Thickness of a film with (010) faces required for a given band gap of CaAl2O4 (P2_1/m)

Calculations with r2SCAN in VASP determine which thickness of a film with (010) faces brings the band gap of CaAl2O4 (P2_1/m) to 4.629 eV, within 0.020 eV. Only the settings 3.8, 5.7, 7.5 and 9.4 Å are accessible to the calculations.

A first calculation at 3.8 Å gives 4.313 eV. The first run used the outermost setting and gave a value that is too low. Only settings on one side remain, so the next run uses 5.7 Å. It gives 4.372 eV. The direction was right, the step too short. A run at 7.5 Å gives 4.571 eV. The previous step went the right way but fell short. At 9.4 Å, further along, the result is 4.620 eV. This is within the tolerance of the target, and the search stops after four runs.